Which of 12 gallium-doped crystals that contain aluminium has a substitution energy of -0.4 eV, within 0.1 eV? We calculate the substitution energy for one candidate at a time with SevenNet-0 in SevenNet. The following table summarises what earlier calculations tell us about the distance to the site's neighbours of each candidate.

```
candidate    crystal structure                                                             defect  mean distance to neighbours (Å)
TiTaAl6                 P4/mmm                                         Ga-doped, cell of 32 atoms                           2.8505
Cr2AlB2                   Cmmm  Ga-doped, +1% biaxial strain in the (100) plane, cell of 25 atoms                           2.2945
Al12CuRu                  Amm2                                         Ga-doped, cell of 56 atoms                           2.8910
Li9Al4                    C2/m                                         Ga-doped, cell of 26 atoms                           2.9209
ScAlO3                     R32                                         Ga-doped, cell of 40 atoms                           2.0378
TiAl                    P4/mmm                                         Ga-doped, cell of 32 atoms                           2.8249
Mg2AlIN2                 I-4m2                                         Ga-doped, cell of 30 atoms                           2.0180
Mg2Mn3AlSe8               R-3m                                         Ga-doped, cell of 28 atoms                           2.5064
Al2O3                     R-3c                                         Ga-doped, cell of 40 atoms                           1.9963
Al4CuPt                   R-3m                                         Ga-doped, cell of 24 atoms                           2.7809
Al2Cu2Ag                   R3m                                         Ga-doped, cell of 35 atoms                           2.7987
AlAgO2                    R-3m                                         Ga-doped, cell of 28 atoms                           2.0105
```

For gallium-doped crystals that contain aluminium, earlier results suggest that the substitution energy is mostly lower where the distance to the site's neighbours is larger. We let this guide the search. Starting with Ga-doped TiTaAl6, we get 0.2 eV. To bring the result down, we choose Ga-doped Li9Al4, whose distance to the site's neighbours is larger at 2.9209 Å. The calculation gives -0.4 eV. This crystal meets the target of -0.4 eV within the tolerance, which ends the search after two runs.